The question is which of 12 crystals that contain rhodium has a formation energy of −1.6656 eV/atom, within 0.0500 eV/atom. The formation energy is calculated with PBEsol in VASP 6.6.1, one candidate at a time.

For each candidate, the mean atomic mass is already known. It is given below.

| candidate | structure | mean atomic mass (u) |
|---|---|---|
| Al4NiCuRhRu | Pm | 54.3 |
| TiAlCoRh | P4mm | 59.2 |
| Ti2Al5Cu2Rh5 | P4mm | 62.3 |
| AlGaCu2Rh2Ru2 | P4mm | 79.0 |
| Al2RhRu | P4/mmm | 64.5 |
| BaSrRh2O6 | P4/mmm | 52.7 |
| Co3RhRu4 | Pmm2 | 85.5 |
| CeRh2P2 | P4/nmm | 81.6 |
| MnFeRh2 | P4/mmm | 79.2 |
| Fe2CoRh | Cmmm | 68.4 |
| V2CrRh5 | Amm2 | 83.6 |
| Cu2AgRh | Pmm2 | 84.5 |

Earlier results for crystals that contain rhodium show a trend. Those with a higher mean atomic mass mostly have a higher formation energy. This guides the choice of candidates.

The first candidate is Cu2AgRh. Its formation energy comes out as 0.1797 eV/atom. Since the value is too high, BaSrRh2O6 follows. Its mean atomic mass of 52.7 u is lower. The calculation gives −1.6515 eV/atom. This crystal matches the target of −1.6656 eV/atom. The search is complete after two runs.